Search among 10 crystals that contain magnesium for a band gap of 3.339 eV, within 0.100 eV. Each candidate is calculated separately with PBE, using FLEUR. The structures used here are those relaxed with LDA.

The mean atomic mass is already known for each candidate and is listed below.

| candidate | structure | mean atomic mass (u) |
|---|---|---|
| MgO | Pm-3n | 20.15 |
| Mg2ZnCu3 | R-3m | 50.77 |
| Mg2AgAu | Heusler | 88.36 |
| Mg2Cu3Ag | R-3m | 57.85 |
| MgBe2As2 | P-3m1 | 38.43 |
| MgO | P4_2/mnm | 20.15 |
| Mg5SeS4 | I4/mmm | 32.87 |
| MgZnGe2O6 | R3 | 33.09 |
| Mg2ZnO3 | P-3m1 | 27.00 |
| MgZn3O4 | P3m1 | 35.56 |

Among crystals that contain magnesium, a higher mean atomic mass has mostly gone with a smaller band gap in earlier results. The search uses this as a guide. Mg5SeS4 is calculated first and gives 2.622 eV. Too low, so a lower mean atomic mass is chosen: MgO (P4_2/mnm), at 20.15 u. Result: 3.647 eV. The linear estimate from the last two results is a mean atomic mass of about 23.97 u. The closest remaining candidate is Mg2ZnO3, at 27.00 u, which gives 3.403 eV. The tolerance is met, and the search ends with this crystal.